At which thickness of a hydrogen-capped film with (001) faces does the electron affinity of Si (diamond) reach 4.08 eV, within 0.02 eV? This question is answered by calculations with PBEsol in Quantum ESPRESSO. Each run must use one of the following settings: 5.4, 10.9, 16.3 and 21.7 Å.

The run at 16.3 Å serves as a starting point and gives 4.03 eV. This lies below the target. A second run at 5.4 Å is needed to establish the direction, and it gives 3.45 eV. The last step went in the wrong direction, so the next run is made on the other side, at 21.7 Å. It gives 4.08 eV. Since this is within the tolerance, the search is complete.